So, for AlGa5N6 (Cm): which biaxial strain in the (100) plane brings its effective hole mass to 0.433 mₑ, to within 0.001 mₑ? We'll work it out with RPBE, using SIESTA. The runs are limited to 0, +1.5, +3 and +4.5 %, with nothing in between.

At 0 %, the result is 0.436 mₑ.

Too high on the first try, and that was at the end of the range, so there is nothing further in that direction. We go to +1.5 %, which comes out at 0.434 mₑ.

That lands inside the tolerance around the target of 0.433 mₑ, so we stop.